Searching over biaxial strain in the (10-10) plane for a target strain normal to the plane in SiC (wurtzite)

I looked for the biaxial strain in the (10-10) plane at which SiC (wurtzite) has a strain normal to the plane of -0.148 %, allowing 0.030 % either way, and used PET-OMat-S+D3(BJ) in UPET 0.3.1 for every run. Runs can be done at -1, -0.5, +0.5 and +1 % and at no other setting.

The search began at -1 %, with a result of 0.287 %. At this point the result was too high. It is known that a crystal that is stretched in a plane usually gets thinner across it, and that told me which side to search on. The next setting was -0.5 %, with a result of 0.137 %. The last two runs put the target at about +0.45 % on a straight line. At +0.5 %, the nearest available setting, I got -0.148 %. Since this lies within the tolerance, no further runs were needed. The search took three runs in total.